## Search of crystals that contain silicon by Young's modulus

Goal: a Young's modulus of 211 GPa, within 10 GPa. Candidates: 15 crystals that contain silicon. Method: PET-MAD-S 1.6 in UPET, one candidate per run.

Each candidate has a known volume per atom from earlier calculations. See the table.

```
candidate          volume per atom (Å³)
TiTaMoSi6 (P2)                    13.73
Si6GeC3 (R3m)                     13.93
Si5PbN8 (Pm)                      11.41
Ba2SiGe3 (Imm2)                   27.41
SnSiO4 (F-43m)                    22.17
BaZn2Si2 (Imm2)                   20.39
Ba2Si3Ge (Imm2)                   26.35
ZrRuSi2 (Pmc2_1)                  15.79
Si10Ge5Pb (P1)                    22.00
HfTiTaVSi8 (Cm)                   14.42
Si5Ge5Sn2C2 (R3m)                 19.82
W3MoSi8 (Immm)                    13.31
SiGeC6 (P-4m2)                     8.26
SiGeSeS3 (P1)                     24.29
TaMoSiC (R3m)                     13.34
```

Among crystals that contain silicon, earlier results link volume per atom and Young's modulus. A larger volume per atom mostly means a lower Young's modulus. We pick candidates on that basis.

We begin with SiGeC6 and get 582 GPa. Above the target. The next candidate, SnSiO4, has a larger volume per atom of 22.17 Å³. It gives 67 GPa. A straight line through the last two results puts the target at a volume per atom of about 18.28 Å³. Of those left, Si5Ge5Sn2C2 comes nearest, with 19.82 Å³. It gives 120 GPa. Linear estimate for the volume per atom: about 15.79 Å³. Nearest remaining candidate: ZrRuSi2, with 15.79 Å³. Result: 211 GPa. This crystal matches the target. The search ends.